Screening crystals of three elements by formation energy

Which of 11 crystals of three elements has a formation energy of −1.99 eV/atom, within 0.07 eV/atom? To find out, I calculated the formation energy with PBE in the unnamed code for one candidate after another. From earlier calculations I already have the mean nearest-neighbour distance of every candidate. They are listed here:

| candidate | structure | mean nearest-neighbour distance (Å) |
|---|---|---|
| Ti2MoN3 | Immm | 2.11 |
| Zr3WO8 | P1 | 2.07 |
| Rb2MoCl6 | Fm-3m | 2.67 |
| Mo2SiC | R-3m | 2.26 |
| ZnSnO3 | Pnma | 2.04 |
| TaCuO3 | Cmcm | 1.90 |
| Ta6C2N | P312 | 2.18 |
| Al5CoNi4 | P4/m | 2.49 |
| ZnNiSn2 | P-3m1 | 2.60 |
| Zn3Sn2O5 | Imm2 | 2.02 |
| GeSn3Te4 | Pm-3m | 3.16 |

The choice of candidates follows earlier results for crystals of three elements: there, those whose mean nearest-neighbour distance is larger mostly have a formation energy that is higher as well.

I started with ZnSnO3, whose formation energy came out as −1.45 eV/atom. The value lies above the target, so I went on to TaCuO3, whose mean nearest-neighbour distance is smaller (1.90 Å). It gave −1.96 eV/atom. With this result within the tolerance, the search is over after two runs, and this is the crystal I was after.